### Searching among crystals of space group F-43m for a given band gap

The question was which of 10 crystals of space group F-43m would reach a band gap of 5.2 eV, to within 0.2 eV. To answer it, the band gap was calculated for one candidate after another with HSE06@PBE, using GPAW 26.7.0. The atomic positions and cell shapes came from an earlier relaxation with r2SCAN. The mean atomic mass of each candidate was already known and is listed in the following table.

| candidate | mean atomic mass (u) |
|---|---|
| BaSrZrSnO6 | 53.1 |
| CsRbAl2Cl6 | 48.5 |
| Na4WMoO8 | 35.7 |
| CsRbPtI6 | 130.5 |
| CsKLaAgCl6 | 63.1 |
| BeMoO4 | 28.2 |
| CsRbTl2Cl6 | 84.0 |
| NaLiSiH6 | 7.1 |
| Cd2TeSe | 107.8 |
| CaY4CdSe8 | 81.4 |

Among crystals of space group F-43m, a higher mean atomic mass had mostly come with a smaller band gap in earlier results, so this trend was followed when picking candidates.

1. For the first candidate, CsRbTl2Cl6, the band gap was 1.6 eV.
2. The value was too low. The next candidate therefore had a lower mean atomic mass: BeMoO4, with 28.2 u, which gave 5.8 eV.
3. A linear estimate based on the last two results gave a mean atomic mass of about 36.2 u. The closest remaining candidate, Na4WMoO8 at 35.7 u, gave 6.4 eV.
4. For Na4WMoO8, the result went the wrong way, against the rule of thumb. The mean atomic mass was therefore not the whole story, and the search continued. Because the result was too high, the search turned to a higher mean atomic mass. BaSrZrSnO6, with a mean atomic mass of 53.1 u, gave 6.1 eV.
5. This was too high, so a crystal with a higher mean atomic mass was chosen next: CsKLaAgCl6, whose mean atomic mass was 63.1 u. It gave 5.3 eV.

Since this was close enough to 5.2 eV, this crystal was the one looked for and the search ended after five runs.